AlBiO3 (R3m): search over pressure for a target volume per atom

Aim of this series: the pressure giving AlBiO3 (R3m) a volume per atom of 11.028 Å³ within 0.030 Å³, found from runs with PBE in SIESTA. The runs were limited to 0, 2.5, 5 and 7.5 GPa. No other settings were possible.

The first run, at 0 GPa, gave 11.436 Å³. The value so far was too high. Since pressure lowers the volume per atom, the next run used 2.5 GPa, on the side this pointed to, and gave 11.214 Å³. From a straight line through the last two points, the target lay at about 4.6 GPa. At 5 GPa, the nearest available setting, the result was 11.022 Å³. The result lay within the tolerance, so the search stopped there.